### Search over biaxial strain in the (0001) plane for a set mean nearest-neighbour distance in Si3SnC4 (P3m1)

At what biaxial strain in the (0001) plane does the mean nearest-neighbour distance of Si3SnC4 (P3m1) reach 1.9484 Å, within 0.0008 Å? Calculations with GFN1-xTB in tblite 0.8.0 answer this. Only 0, +1, +2 and +3 % can be used as settings.

Starting at 0 % gives a value of 1.9322 Å. The value so far is too low. It is known that stretching a crystal usually moves its atoms apart. The next setting is therefore +1 %. It gives 1.9392 Å. The last two points, joined by a straight line, meet the target at about +2.3 %. The closest setting on offer is +2 %. There the value is 1.9447 Å. The next setting comes from a straight line through the last two runs, which gives about +2.7 %. The nearest available choice is +3 %. The run there gives 1.9487 Å. This lies close enough to the target of 1.9484 Å. The search stops after four runs.